## Picking a crystal from crystals of three elements by its density

Using rev-vdW-DF2 in VASP, we calculate the density of 13 crystals of three elements one by one until a value of 4.7 g/cm³, within 0.2 g/cm³, turns up. The table below gives the known mean atomic mass of every candidate.

```
candidate,mean atomic mass (u)
InB2N3 (P6_3/mcm),29.7
NbSiC2 (R3m),36.3
WMo3Te8 (Pm),124.4
ZnPb2F6 (Immm),66.0
In2TeSe (C2/m),109.1
CuPbO2 (P4mm),75.7
Pb2AsF (Pmmn),127.1
Mo4Te5Se3 (P3m1),104.9
ScHO2 (P6_3/mmc),19.5
Co3BrCl5 (Cm),48.2
Ge2TeSe (P4/mmm),88.0
FePO3 (C2/m),27.0
SnPbO2 (Pmm2),89.5
```

For crystals of three elements, earlier results show that the density is mostly higher where the mean atomic mass is higher. We let this guide the search.

The calculation for WMo3Te8, our first candidate, gives a density of 8.0 g/cm³.

The value is above the target. A lower mean atomic mass is therefore sought, and ZnPb2F6 (66.0 u) is calculated next, giving 7.2 g/cm³.

The last value is too high. A lower mean atomic mass points to ScHO2, at 19.5 u, which gives 3.2 g/cm³.

A straight line through the last two results puts the target at a mean atomic mass of about 36.9 u. Of the remaining candidates, NbSiC2 comes closest, with 36.3 u, and gives 4.7 g/cm³.

That matches the target within the tolerance. This crystal is the one we were looking for.